Problem: at which biaxial strain in the (100) plane does the strain normal to the plane of Sc2Ge2O7 (C2/m) reach 1.47 %, within 0.10 %? We answer this with r2SCAN calculations in the unnamed plane-wave code. Calculations are available only at the following settings: -1.5, -0.75, +0.75 and +1.5 %.

A first calculation at -0.75 % returns 0.75 %. So far the result is too low. We know that a crystal that is stretched in a plane usually gets thinner across it. Following that, the next run uses -1.5 % and yields 1.48 %.

Since this result is within the tolerance of the target, no further run is needed. An interpolated estimate for exactly 1.47 % is about -1.490 %.